# SiC (wurtzite): thickness of a hydrogen-capped film with (10-10) faces required for a given electron affinity

The thickness of a hydrogen-capped film with (10-10) faces at which the electron affinity of SiC (wurtzite) equals 2.168 eV, to within 0.040 eV, is found by calculations in the unnamed plane-wave code with PBE. The calculations are restricted to the settings 5.4, 10.7, 16.1 and 21.4 Å.

First run: 5.4 Å, result 1.621 eV.

The first run, made at the end of the available range, gave too low a value. This leaves the settings on one side only. Of these, 10.7 Å is next, and it yields 2.191 eV.

The deviation from the target 2.168 eV is within the tolerance. The search ends here.